### Finding the biaxial strain in the (001) plane that gives SiGeSn (Cm) a chosen strain normal to the plane

The strain normal to the plane of SiGeSn (Cm) should come to -1.56 %, within 0.20 %. The question is which biaxial strain in the (001) plane achieves this. Runs with MACE-MPA-0 in MACE are used to find out. Only -1.6, -0.8, +0.8 and +1.6 % can be used. Other settings are not available for runs.

The first run is at -1.6 %. It gives 1.65 %. The value so far is too high. It is known that a crystal that is stretched in a plane usually gets thinner across it. The next setting is therefore -0.8 %. It gives 0.81 %. A linear estimate from the last two runs points to about +1.46 %. The closest setting that can be used is +1.6 %. The result there is -1.51 %. The target is met. The search ends here, after three runs.